Adjustment of biaxial strain in the (100) plane to reach a specified volume per atom for NiAg11Sn3Sb (Pm)

This search addresses the biaxial strain in the (100) plane at which NiAg11Sn3Sb (Pm) attains a volume per atom of 18.382 Å³ (tolerance 0.010 Å³), using VASP at the r2SCAN level. No settings other than -3, -2, -1 and 0 % were available for the calculations.

At 0 %, a value of 18.471 Å³ is obtained. Because stretching a crystal usually gives it more volume and the current value was too high, −1 % was chosen for the next run, giving 18.377 Å³. The result falls within the tolerance, and the search was terminated at this point.